At which biaxial strain in the (0001) plane does SrGaSiH (P3m1) have a phonon-limited electron mobility at 300 K normal to the strained plane of 123 cm²/(V s), within 2 cm²/(V s)? To be answered by PBEsol calculations in Quantum ESPRESSO 7.5. For the mobility, the bands were fitted to HSE06 in VASP, and the electron–phonon couplings come from a GGA in Quantum ESPRESSO. Runs are available only at -2, -1, 0, +1 and +2 %.

At +2 %: 80 cm²/(V s). Result of the first run is below the target. That run already sat at the limit of the range, so the search can only move one way. 0 % gives 105 cm²/(V s). A line through the last two results gives about −1.4 %. Nearest setting is −1 %, result 117 cm²/(V s). The last step helped but did not reach the target, so −2 % is next. It gives 124 cm²/(V s). Result 124 cm²/(V s) at −2 %, within tolerance. Search ends.